Finding the biaxial strain in the (0001) plane that gives Sr2TlAsI2 (P-6m2) the wanted volume per atom

For Sr2TlAsI2 (P-6m2), I'm looking for the biaxial strain in the (0001) plane that gives a volume per atom of 40.6 Å³ ± 0.1 Å³, using PBE in CP2K. The settings we could run are 0, +0.75, +1.5 and +2.25 %. Nothing in between was computed.

At 0 % the result is 39.2 Å³. Stretching a crystal usually gives it more volume. Given that the value is too low, +0.75 % is the sensible next setting, and it gives 39.6 Å³. Drawing a straight line through the last two results puts the target near +2.63 %. I ran the nearest setting, +2.25 %, and got 40.5 Å³. Close enough to the target of 40.6 Å³. Done after three runs.